**Band gap of Al2GaInN4 (Cm) as a function of biaxial strain in the (001) plane**

The aim is to find the biaxial strain in the (001) plane at which the band gap of Al2GaInN4 (Cm) reaches 1.709 eV, within 0.004 eV. This is determined by calculations with PBEsol in VASP 6.6.1. Calculations are available only at the following settings: -2, -1, 0, +1 and +2 %.

At 0 %, the starting point, the calculation returns 1.685 eV. The result lies below the target. To establish which way the value moves, a further run is made at +1 %. It yields 1.667 eV. The straight line through the two latest results crosses the target at about -1.3 %. Accordingly, the next run is made at -1 %, the closest available setting. It gives 1.700 eV. A linear estimate based on the last two results places the target near -1.5 %. The run is made at the closest available setting, -2 %, and yields 1.711 eV. This result is within the tolerance, and the search ends after four runs.